A density of 6.988 g/cm³, within 0.010 g/cm³, is targeted for BiSb3Te4Se2 (R3m) by varying the biaxial strain in the (0001) plane. All runs were made in CP2K with LDA. Only a fixed set of settings can be used for the runs, namely -4.5, -3, -1.5 and 0 %.

The initial run was done at 0 % and yields 6.898 g/cm³. The value so far is too low. Since stretching a crystal usually lowers its density, the next run uses -3 %, which gives 7.088 g/cm³.

From a straight line through the two most recent results, the target should be met near -1.4 %. The run was made at -1.5 %, the nearest possible setting, giving 6.991 g/cm³. The target of 6.988 g/cm³ is thus met within tolerance, and the search stops here.